**A worked example: biaxial strain in the (0001) plane and the mean nearest-neighbour distance of ScIn3O6 (R3)**

The task is to find the biaxial strain in the (0001) plane at which ScIn3O6 (R3) has a mean nearest-neighbour distance of 2.161 Å. A result within 0.002 Å counts. We use PET-OMat-S in UPET. The available settings are -1.5, 0, +1.5 and +3 %. No values in between can be computed here.

The first run is at -1.5 %. It gives 2.112 Å. So far the value is too low. Since stretching a crystal usually moves its atoms apart, the search moves to 0 %. That run gives 2.127 Å.

From a straight line through the last two results, we expect the target near +3.4 %. The nearest setting on offer is +3 %. There we get 2.161 Å. That is within the tolerance, so the search ends.